# Screening crystals that contain cerium for a chosen density of states near the Fermi level

I look among 14 crystals that contain cerium for one with a density of states near the Fermi level of 1.16 states/eV per atom, to within 0.10 states/eV per atom. Each candidate is calculated in turn with LDA in FLEUR. Structure relaxation was done earlier, with PBEsol. Known mean atomic mass of each candidate:

```
candidate   structure  mean atomic mass (u)
Ce2AsICl2        P4mm                    92
CeGa2Ni2       I4/mmm                    79
CeCu2Si2       I4/mmm                    65
CePt        CsCl type                   168
LaCeMg2       Heusler                    82
Rb3CeF6         Fm-3m                    51
Ce3Hg          I4/mmm                   155
CeIn3Hg2Rh      P-4m2                   141
CePt             Cmcm                   168
CeNi2Ge2       I4/mmm                    81
Na3CeF6         Fm-3m                    32
CeTl3F6         Fm-3m                    87
CeAu2Si2       I4/mmm                   118
CePt             R-3m                   168
```

I go by a trend from earlier results for crystals that contain cerium: the ones with a higher mean atomic mass mostly also have a higher density of states near the Fermi level.

I begin with CePt (R-3m) and get 1.54 states/eV per atom.

Too high, so next a crystal with a lower mean atomic mass: Ce3Hg, at 155 u. It gives 3.74 states/eV per atom.

Ce3Hg does not follow the guide: its result is further off. So mean atomic mass is not the only thing that matters, and I continue. Since the value is too high, I pick Rb3CeF6, whose mean atomic mass is lower at 51 u. Result: 0.55 states/eV per atom.

Linear estimate: a mean atomic mass of about 71 u. Among the remaining crystals CeCu2Si2 comes closest at 65 u. It gives 1.22 states/eV per atom.

This is the crystal sought. Search finished after four runs.